Setting the band gap of Al5GaN6 (P31m) by adjusting the strain along [0001] under uniaxial stress

At which strain along [0001] under uniaxial stress does Al5GaN6 (P31m) attain a band gap of 3.59 eV within 0.01 eV? I address this question with PBEsol in VASP. Calculations were feasible at -4.5, -3, -1.5 and 0 % and at no other setting.

The initial run at 0 % gives a value of 3.72 eV. I began at an extreme of the setting range and obtained a value above the target. That left settings on one side only, and I continued with −3 %, which yielded 3.65 eV.

From a linear estimate based on the last two runs, I expect the target near −5.6 %. I run the closest available setting, −4.5 %, and obtain 3.59 eV. This matches the target of 3.59 eV within the tolerance, so I stopped the search after three runs.